## The cohesive energy of crystals of space group R3m and a search for a set value

Which of 8 crystals of space group R3m has a cohesive energy of 2.049 eV/atom, within 0.030 eV/atom? We calculate the cohesive energy for one candidate at a time, using Hartree-Fock in VASP 6.6.1. Before these calculations, the structures had been relaxed with a different method, HSE06.

The following table lists the mean atomic mass of the candidates, which is already known.

| candidate | mean atomic mass (u) |
|---|---|
| AgCSN | 41.49 |
| ZnAlSbSe | 73.27 |
| AlCdAsS | 61.59 |
| ZnInPTe | 84.69 |
| ZnInAsTe | 95.68 |
| ZnAlAsSe | 61.56 |
| GaCdAsS | 72.28 |
| AgTeCN | 65.37 |

Among crystals of space group R3m, a higher mean atomic mass mostly goes with a lower cohesive energy. This is known from earlier results. It guided my choice.

1. The search begins with ZnAlSbSe. Its cohesive energy is 1.806 eV/atom.
2. This is too low. So we pick a crystal with a lower mean atomic mass: ZnAlAsSe, with 61.56 u. It gives 2.040 eV/atom.

This is within the tolerance of the target. So this is the crystal we were looking for.